### Finding a wanted maximum zone-centre phonon frequency without LO shift within crystals that contain rhodium

Which of 13 crystals that contain rhodium has a maximum zone-centre phonon frequency without LO shift of 380 cm⁻¹, within 10 cm⁻¹? To answer this, PET-OMAD-S calculations in UPET were run for one candidate at a time.

The table below records the mean nearest-neighbour distance of each candidate, taken from earlier calculations.

| candidate | structure | mean nearest-neighbour distance (Å) |
|---|---|---|
| Na4HgRh2Si | R3m | 2.652 |
| CuRh2N2Cl2 | R3m | 2.058 |
| LaRh3B | Pm-3m | 2.294 |
| SrRh2 | cubic Laves | 2.847 |
| RhSn | NiAs type | 2.661 |
| Ta2Rh | I4/mcm | 2.640 |
| Al3NiRhRu | P4mm | 2.527 |
| RhRe | P4/mmm | 2.664 |
| NbAg2Rh | P4/mmm | 2.642 |
| RhSn2 | fluorite | 2.735 |
| TiAl7Rh3W | P312 | 2.663 |
| LiCuRhBi | F-43m | 2.729 |
| InRh | CsCl type | 2.761 |

Among crystals that contain rhodium, a larger mean nearest-neighbour distance had mostly gone with a lower maximum zone-centre phonon frequency without LO shift in earlier results. The search used this as a guide, within crystals that contain rhodium only.

Candidate 1, RhSn, gave a maximum zone-centre phonon frequency without LO shift of 211 cm⁻¹. Since the value fell short of the target, Al3NiRhRu was chosen for its smaller mean nearest-neighbour distance of 2.527 Å. Its result was 375 cm⁻¹. It matched 380 cm⁻¹ within the tolerance, which identified it as the crystal looked for. The search took two runs.